Target: a maximum zone-centre phonon frequency without LO shift of 323.53 cm⁻¹, within 10.00 cm⁻¹. Candidates: 11 crystals with the wurtzite structure. Method: PBE+D3(BJ) in VASP, one crystal per run. The bulk moduli of the candidates, known from earlier calculations, are as follows:

| candidate | bulk modulus (GPa) |
|---|---|
| CdS | 59.40 |
| AlAs | 73.15 |
| InP | 64.86 |
| ZnSe | 63.30 |
| GaN | 179.78 |
| ZnO | 136.61 |
| InN | 128.20 |
| AlSb | 54.43 |
| CdSe | 50.27 |
| InSb | 41.53 |
| InAs | 53.68 |

Earlier results for crystals with the wurtzite structure show that those with a higher bulk modulus mostly have a higher maximum zone-centre phonon frequency without LO shift. We use this to guide the choice of the next candidate.

1. The first candidate is AlAs, and its maximum zone-centre phonon frequency without LO shift comes out at 363.37 cm⁻¹.
2. That is above the target, so the next candidate should have a lower bulk modulus: ZnSe, whose bulk modulus is 63.30 GPa. It gives 217.01 cm⁻¹.
3. The last two results, joined by a straight line, indicate a bulk modulus of about 70.47 GPa. The next candidate is therefore InP, whose bulk modulus of 64.86 GPa is closest, and the calculation gives 327.54 cm⁻¹.

That result is within the tolerance, so this crystal is the one sought.